I want to find which of 9 crystals of space group P4/nmm has a basal-plane thermal expansion coefficient at 300 K of 33.0 ×10⁻⁶/K, within 0.7 ×10⁻⁶/K. I calculate the basal-plane thermal expansion coefficient at 300 K one candidate at a time with PBEsol in Quantum ESPRESSO 7.5. For reference, here is the Debye temperature of every candidate from earlier calculations.

| candidate | elastic Debye temperature (K) |
|---|---|
| BaICl | 168.16 |
| KLiS | 366.21 |
| ZrSiO | 643.26 |
| BaClF | 245.43 |
| WMo | 409.28 |
| NaAlSi | 374.27 |
| KLiSe | 272.85 |
| LiBeP | 665.40 |
| KLiTe | 210.36 |

Among crystals of space group P4/nmm, a higher Debye temperature has mostly gone with a smaller basal-plane thermal expansion coefficient at 300 K in earlier results, so I let that guide which candidate to try. My first calculation is for KLiS. The result is 27.8 ×10⁻⁶/K. Too low, so I move to a lower Debye temperature and pick KLiSe (272.85 K). The result is 29.2 ×10⁻⁶/K. The result is too low. Next is KLiTe, whose Debye temperature is lower at 210.36 K, and it gives 29.0 ×10⁻⁶/K. The result for KLiTe moved away from the target, against the rule of thumb, so the Debye temperature is not all that counts. I continue the search. To bring the value up I go to a lower Debye temperature: BaICl at 168.16 K gives 33.1 ×10⁻⁶/K. BaICl meets the target with 33.1 ×10⁻⁶/K, after four runs.